## Searching among crystals that contain mercury for a chosen band gap

Which of 9 crystals that contain mercury has a band gap of 1.38 eV, within 0.06 eV? To answer this, WC calculations are run in FLEUR MaX-R8.1 on one candidate after another. Structural relaxation had been carried out with PBEsol before the properties were calculated.

Each candidate's mean atomic mass is known from the outset and is listed below.

```json
[
  {"candidate": "ZnHgS2", "structure": "P3m1", "mean atomic mass (u)": 82.5},
  {"candidate": "HfHgO3", "structure": "R-3c", "mean atomic mass (u)": 85.4},
  {"candidate": "MnHg2Sn2", "structure": "Fmmm", "mean atomic mass (u)": 138.7},
  {"candidate": "Ba2HgBi2", "structure": "Ibam", "mean atomic mass (u)": 178.6},
  {"candidate": "HgZnTe2", "structure": "P3m1", "mean atomic mass (u)": 130.3},
  {"candidate": "MgZnHgS3", "structure": "P3m1", "mean atomic mass (u)": 64.4},
  {"candidate": "CaMg2Hg3O6", "structure": "C2/m", "mean atomic mass (u)": 65.5},
  {"candidate": "HgTe", "structure": "wurtzite", "mean atomic mass (u)": 164.1},
  {"candidate": "Mg3HgSe4", "structure": "P-43m", "mean atomic mass (u)": 73.7}
]
```

The choice was guided by a trend seen in earlier results for crystals that contain mercury, namely that a higher mean atomic mass mostly comes with a smaller band gap. The search begins with Ba2HgBi2, for which the calculation gives 0.00 eV. This is too low, so a crystal with a lower mean atomic mass is tried next: HfHgO3, whose mean atomic mass is 85.4 u. It gives 1.42 eV. This crystal is therefore the one that was sought, found after two runs.